# Screening crystals of the Cu3Au type for a target maximum zone-centre phonon frequency without LO shift

A maximum zone-centre phonon frequency without LO shift of 283.44 cm⁻¹, with a tolerance of 7.00 cm⁻¹, is to be found among 13 crystals of the Cu3Au type. Each candidate is calculated separately with PET-OMat-S in UPET.

For each candidate, the mean atomic mass is already available:

| candidate | mean atomic mass (u) |
|---|---|
| ZnAu3 | 164 |
| LuGa3 | 96 |
| LuAl3 | 64 |
| VAu3 | 160 |
| La3Sn | 134 |
| FeCu3 | 62 |
| InFe3 | 71 |
| La3In | 133 |
| Ni3Au | 93 |
| HfRh3 | 122 |
| MnNi3 | 58 |
| Cu3Ag | 75 |
| Fe3Ge | 60 |

Earlier results for crystals of the Cu3Au type indicate that those with a higher mean atomic mass mostly have a lower maximum zone-centre phonon frequency without LO shift, and the choice was guided by this.

A first calculation for ZnAu3 yields 135.26 cm⁻¹. This is too low, so a crystal with a lower mean atomic mass is taken next: Cu3Ag, with a mean atomic mass of 75 u. It gives 215.25 cm⁻¹. To bring the result up, MnNi3 was tried, having a lower mean atomic mass of 58 u. It gives 287.02 cm⁻¹. This crystal meets the tolerance and is the one that was looked for.